The aim here is a lattice parameter c of 28.68 Å for BiSbTe2Se (R3m), to within 0.09 Å, by adjusting the pressure. Each trial is a calculation with PET-MAD-S 1.6+D3(BJ) in UPET. It helps to keep in mind that the calculations cover just 0, 1.5, 3 and 6 GPa, and nothing beyond these settings.

The first run, at 0 GPa, gives 30.42 Å. With the current result too high, physics offers a clear hint: pressure usually shortens the lattice parameters. Following that hint, the search moves to 1.5 GPa, which gives 29.83 Å. A linear estimate from the last two runs puts the target near 4.4 GPa. The nearest setting we can use is 3 GPa, and it yields 29.36 Å. The last two points, joined by a straight line, suggest about 5.2 GPa. So the next run is at 6 GPa, the nearest setting, with a result of 28.70 Å. With this, the target of 28.68 Å is met within the tolerance, and no further runs are needed.